Adjustment of share of S replaced by Se to reach a target lattice parameter a in MgS (rock salt)

The question considered here is the share of S replaced by Se at which MgS (rock salt) attains a lattice parameter a of 5.1800 Å, with a tolerance of 0.0100 Å. Calculations with PBEsol, carried out in VASP 6.6.1, are used to answer it. Calculations are available only at 0, 62.5, 75 and 100 %.

The search begins at 75 %, where the result is 5.3845 Å. Since the result exceeds the target and the direction of the dependence is not yet known, a further run follows at 62.5 %. The result there is 5.3509 Å. The last step moved the value in the right direction but not far enough. The next run is at 0 %, further along, and gives 5.1785 Å. The result meets the target of 5.1800 Å within the tolerance, so the search stops after three runs.